The goal is a band gap of 0.46 eV for GaInSe2 (R3m), within 0.01 eV. We vary the pressure and calculate each setting with LDA in CP2K 2026.2. We pick the answer from 0, 2, 4 and 6 GPa, because those are the only settings we can run.

We start at 0 GPa and get 0.25 eV. We begin at the edge of the range and get a value that is too low. This leaves one direction open, so we continue with 4 GPa and obtain 0.40 eV.

A straight line through the last two runs reaches the target at about 5.6 GPa. The nearest available setting is 6 GPa, which gives 0.46 eV. That is close enough to the target of 0.46 eV, and the search ends.